**Determination of the strain along [0001] under uniaxial stress at which Be (hcp) attains a specified basal-plane Drude plasma energy**

The aim is to find the strain along [0001] under uniaxial stress at which Be (hcp) has a basal-plane Drude plasma energy of 6.3 eV, to within 0.1 eV. Calculations were performed with PBEsol using the unnamed code. The search is restricted to the computed settings, namely -2.4, -1.2, 0, +1.2 and +2.4 %.

The search begins at 0 %, where the result is 6.0 eV. As the result falls short of the target and its dependence is not yet known, a further run is made at −2.4 %. It gives 6.5 eV. A straight line through the last two runs reaches the target at about −1.4 %. The nearest available setting is −1.2 %, which gives 6.3 eV. The search therefore ends, having required three runs in total.